The search described here concerns the biaxial strain in the (001) plane at which the volume per atom of TiFeBi2O6 (Amm2) attains 15.70 Å³, allowing a deviation of 0.04 Å³. It relies on calculations with MACE-MPA-0, run in MACE. Calculations can be performed only at the following settings: -4.5, -3, -1.5 and 0 %.

The starting point is 0 %, which gives 16.00 Å³. The result so far is too high. The relation that stretching a crystal usually gives it more volume determines the side on which the search continues, and the calculation at −1.5 % yields 15.72 Å³. This value lies within the tolerance, and the search concludes.